For AlN (wurtzite), we look for the thickness of a film with (10-10) faces that brings the electron affinity to 3.138 eV, within 0.010 eV. The runs are done with PBEsol in VASP 6.6.1. Runs can only be done at 5.4, 8.1, 10.8 and 13.5 Å. Nothing in between is available.

At 13.5 Å, the first calculation yields 2.982 eV. Run 1 was at an end of the available range. The value was too low. The search continues on the one remaining side. Setting 8.1 Å gives 3.132 eV. This meets the tolerance, which ends the search after two runs.